### Progress on finding the biaxial strain in the (001) plane that gives ZrHfSi3 (Cc) the wanted mean nearest-neighbour distance

Using PET-OMat-S in UPET, we searched for the biaxial strain in the (001) plane that brings the mean nearest-neighbour distance of ZrHfSi3 (Cc) to 2.5898 Å, with a tolerance of 0.0006 Å. The calculations could only be carried out at -3.6, -2.4, -1.2 and 0 %, so the answer has to be read from these settings.

Our starting point was -2.4 %, where the calculation gave 2.5808 Å.

Since stretching a crystal usually moves its atoms apart, and the value found so far was too low, the search shifted to 0 %, where the result was 2.5901 Å.

Since this is within the tolerance, the search was complete.